The target is a static permittivity of 10.7 for CsCdF3 (cubic perovskite), within 0.1, and the variable to adjust is the biaxial strain in the (111) plane. Each run was a calculation with PBE in Quantum ESPRESSO 7.5. Only a fixed set of settings was available for the calculations, namely 0, +1, +2 and +3 %, so the answer has to be one of these.

The search began with a run at 0 %, giving 9.9.
The first run used the setting at one end of the available range, and the value it gave was too low. This meant that only the settings on one side of it were left to try, so the next run used +1 %, which gave 10.3.
The last two runs, joined by a straight line, point to about +2.0 %. At +2 %, the closest setting to that, the value is 10.7.
As this falls within the tolerance, no further runs were needed.